# A search for a set band gap across crystals that contain aluminium

Goal: pick, from 11 crystals that contain aluminium, a crystal with a band gap of 0.4 eV within 0.1 eV. The band gap comes from LDA runs in CP2K 2026.2, one candidate at a time.

We already know the mean nearest-neighbour distance of each candidate from earlier calculations, listed here.

```
candidate	structure	mean nearest-neighbour distance (Å)
AlAs	Pa-3	2.40
Al2GaB3P3N3	P-62m	1.81
AlGa2As2P	Imm2	2.40
ScAlCu2O4	P2/m	1.86
AlIn	Cmmm	3.00
AlGa2Sb4As	P-4m2	2.65
Ti3AlC2	P6_3/mmc	2.20
TiAl2O5	Cmcm	1.84
AlGa5N6	P31m	1.91
Al2GaIn2P5	Imm2	2.38
AlBN2	Pmn2_1	1.63
```

Among crystals that contain aluminium, those with a larger mean nearest-neighbour distance mostly have a smaller band gap, according to earlier results. We use this to choose the next candidate.

Starting with AlIn, we obtain 0.0 eV. Too low. The next choice is AlGa2Sb4As, with a smaller mean nearest-neighbour distance of 2.65 Å, and it returns 0.0 eV. Below target. Next comes AlAs, with a smaller mean nearest-neighbour distance (2.40 Å), and the result is 0.4 eV. This crystal meets the target of 0.4 eV, so the search ends after three runs.